The question is at which biaxial strain in the (001) plane the density of LaAlSi (I4_1md) reaches 4.616 g/cm³, within 0.010 g/cm³. Calculations with r2SCAN in VASP 6.6.1 answer it. No runs can be made at settings other than -1, 0, +1 and +2 %.

A first run at 0 % gives 4.680 g/cm³. Status: the value is too high. Known relation: stretching a crystal usually lowers its density. Next setting: +2 %. Result: 4.543 g/cm³. The last two results define a straight line. It meets the target near +0.9 %. The next run is at +1 %, the nearest available setting, and gives 4.612 g/cm³. This lies within the tolerance. The search ends after three runs.